The question here is at which pressure the effective electron mass of CdPbS2 (R3m) reaches 0.612 mₑ, within 0.006 mₑ. We answer it with PW91 calculations in SIESTA. Before these calculations, all structures had been relaxed with PBE. Runs can be done at 0, 2, 4 and 6 GPa, but not at any setting in between or beyond.

The first run, at 2 GPa, gives 0.690 mₑ. Since the result is too high and the direction is not yet known, we make a second run at 6 GPa. The result is 0.613 mₑ. That falls close enough to 0.612 mₑ, and the search is done.